### Selection of crystals that contain titanium by density

Which of 13 crystals that contain titanium has a density of 3.7 g/cm³, within 0.3 g/cm³? The density is calculated for one candidate at a time with PBEsol in VASP. Each candidate's mean atomic mass, known in advance, is given below.

```
candidate      structure  mean atomic mass (u)
HfTiCuAs3           Pmm2                    86
ZrTi3S5O3           Amm2                    37
TiMoSi2Ge2          F222                    58
Ti2Al3Ru           I-4m2                    46
Ti3VCo8Sn4         Pm-3m                    71
TiTa2Co8W           P3m1                    89
TiNiSi      half-Heusler                    45
TiGe4SnO8           P2/m                    42
Ti2TaRu3            Cmmm                    97
ZrTi2WGe4          I-4m2                    83
HfTi2SiC4           P3m1                    44
TiSnO4          I4_1/amd                    38
Ti4GeSnO12          C222                    32
```

The choice is guided by earlier results for crystals that contain titanium, in which the density is mostly higher where the mean atomic mass is higher.

For TiGe4SnO8, the first candidate, the density comes out as 5.0 g/cm³. The value is too high. Ti4GeSnO12 is calculated next, because its mean atomic mass of 32 u is lower. The result is 2.7 g/cm³. A straight line through the last two results puts the target at a mean atomic mass of about 36 u. Of those left, ZrTi3S5O3 comes nearest (37 u) and gives 3.6 g/cm³. This crystal meets the criterion, and the search concludes after three runs.